## Finding a target volume per atom for HfO2 (Pca2_1) by varying the strain along [010] under uniaxial stress

We want to find the strain along [010] under uniaxial stress at which HfO2 (Pca2_1) has a volume per atom of 11.097 Å³, allowing 0.007 Å³ either way. Each run is a calculation with PET-MAD-S 1.6 in UPET 0.3.1. Runs are available at -3, -2, -1 and 0 % and at no other settings.

We start at 0 % and get 11.141 Å³. A value that is too high can be corrected with some basic physics: stretching a crystal usually gives it more volume. So we move to -2 %. This gives 11.046 Å³.

The straight line through our last two points crosses the target near -0.9 %. Running at -1 %, the closest setting, gives 11.093 Å³. This result is close enough to the target, so the search stops after three runs.